Effect of biaxial strain in the (001) plane on the volume per atom of YScPb (I4/mmm)

Calculations with PET-OMAD-S in UPET 0.3.1 were run to find the biaxial strain in the (001) plane that brings the volume per atom of YScPb (I4/mmm) to 25.54 Å³, within 0.04 Å³. Only the following settings are available for the runs: -2.25, -1.5, -0.75 and 0 %.

The first run, at -1.5 %, gives 25.79 Å³. It is known that stretching a crystal usually gives it more volume. As the current value is too high, the next setting is -2.25 %, and it gives 25.52 Å³. Since the result falls within the tolerance of the target, the search ends.